**Which pressure puts the phonon-limited electron mobility at 300 K of CaS (rock salt) where we want it**

At what pressure does CaS (rock salt) reach a phonon-limited electron mobility at 300 K of 94 cm²/(V s), to within 1 cm²/(V s)? Calculations with PBEsol in Quantum ESPRESSO can settle this. Mobilities combine HSE06 bands (VASP) with GGA electron–phonon couplings (Quantum ESPRESSO). The choice is limited to 0, 1, 2 and 4 GPa, so any answer has to be one of those.

The run at 0 GPa is the starting point, and it yields 80 cm²/(V s). Since the opening run sat at an extreme of the available settings and fell short, there is only one direction left to go. The next choice is therefore 2 GPa, which gives 94 cm²/(V s). That is within the tolerance, so the search stops here.